Here we search 12 crystals of two elements for one with an elastic constant C11 of 187 GPa, with a tolerance of 8 GPa. Each step is an LDA calculation in GPAW for a single candidate.

The table below lists the volume per atom of each candidate, taken from earlier calculations.

| candidate | structure | volume per atom (Å³) |
|---|---|---|
| Hg2Ir | P4/mmm | 20.450 |
| Zn3Sn | Cu3Au type | 16.637 |
| VPd | P4/mmm | 13.279 |
| CuCl | zinc blende | 17.745 |
| LaIn | CsCl type | 28.539 |
| Cu2Se | antifluorite | 15.146 |
| ScAg | CsCl type | 18.595 |
| WS2 | P6_3/mmc | 17.099 |
| ZrC | zinc blende | 15.587 |
| GaN | zinc blende | 11.513 |
| NiGe | CsCl type | 12.192 |
| ZnTe | rock salt | 21.771 |

When we look at earlier results for crystals of two elements, a larger volume per atom tends to go with a lower elastic constant C11. That gives us a sensible way to choose.

The first candidate is ScAg, and its elastic constant C11 comes out as 130 GPa. Too low. The next candidate should have a smaller volume per atom, so we take Zn3Sn, at 16.637 Å³, and get 112 GPa. The rule of thumb did not hold for Zn3Sn, whose result moved away from the target. Other things besides the volume per atom play a role, so the search goes on. We are below the target, so we go to VPd, whose volume per atom of 13.279 Å³ is smaller. This gives 464 GPa. From a linear estimate through the last two points, the target lay near a volume per atom of 15.922 Å³. The nearest candidate left was ZrC, with 15.587 Å³. Its result was 188 GPa. This is within the tolerance of the target, so this crystal is the one we were looking for.